For ZnTe (wurtzite), I'm looking for the pressure that gives a Poisson's ratio of 0.336 ± 0.003, using PBEsol in VASP. The runs are limited to the following settings: 0, 1.5, 3 and 4.5 GPa.

At 4.5 GPa the result is 0.350. The value from the first run is too high, and that run used the end setting of the range. So the only settings worth trying are on the opposite side. With 1.5 GPa the result is 0.316. A straight line through the last two runs reaches the target at about 3.3 GPa. The nearest available setting is 3 GPa, which gives 0.335. Good enough. The search ends here, after three runs in total.